The goal is a volume per atom of 15.75 Å³, within 0.01 Å³, for TiAl2 (Cmmm). The setting to adjust is the strain along [001] under uniaxial stress, and each run uses PBEsol in VASP. Keep in mind that calculations are possible at 0, +0.75, +1.5 and +2.25 % only.

At 0 %, the first run gives 15.57 Å³.

So far the result is too low, and it is known that stretching a crystal usually gives it more volume. The search therefore continues with +0.75 % and obtains 15.63 Å³.

Drawing a straight line through the last two results gives an estimate of about +2.25 %. We run at +2.25 %, the nearest available setting, and get 15.75 Å³.

Since this is within the tolerance, no further runs are needed. In total the search took three runs.